The aim is to find the strain along [110] under uniaxial stress at which the maximum zone-centre phonon frequency without LO shift of C (diamond) reaches 1138.6 cm⁻¹, within 8.0 cm⁻¹. Calculations with LCBOP in LAMMPS 22 Jul 2025 are used to answer this. Calculations are available only at the settings -2.4, -1.6, -0.8 and 0 %.

Starting at 0 %, the calculation produces 1080.3 cm⁻¹. The result of the first run, made at an end of the range, is too low. Only settings on one side are left, and −1.6 % comes next, giving 1199.8 cm⁻¹. The last two results, joined by a straight line, point to about −0.78 %. Since the nearest available setting is −0.8 %, the next run is made there. It gives 1137.8 cm⁻¹. That result is within the tolerance, and the search is complete after three runs.